At which strain along [010] under uniaxial stress does the mean nearest-neighbour distance of GaIn2Sb3 (Imm2) reach 2.712 Å, within 0.001 Å? We answer this with PBEsol calculations in VASP. The settings you can choose from are -0.8, 0, +0.8 and +1.6 %, and nothing in between can be run.

Starting at 0 %, we obtain 2.709 Å. We move to +0.8 %, since the value so far is too low and stretching a crystal usually moves its atoms apart. This run gives 2.712 Å. This lies within the tolerance of the target, so no further runs are needed.